For LiAg3O2 (Ibam), the question was at which share of Ag replaced by Na its effective electron mass would equal 0.84 mₑ, to within 0.04 mₑ. Runs with PBE in the unnamed plane-wave code were made to answer it. Only the settings 33.3, 66.7, 83.3 and 100 % were available for the runs.

The first value obtained, at 100 %, was 0.26 mₑ.

Since the first run was at the limit of the range and gave too low a value, every remaining candidate lay on one side of it. The following run used 66.7 % and returned 0.86 mₑ.

This was within the tolerance, and the search ended there.

By interpolation between the runs, the value of exactly 0.84 mₑ would have been obtained at about 67.8 %.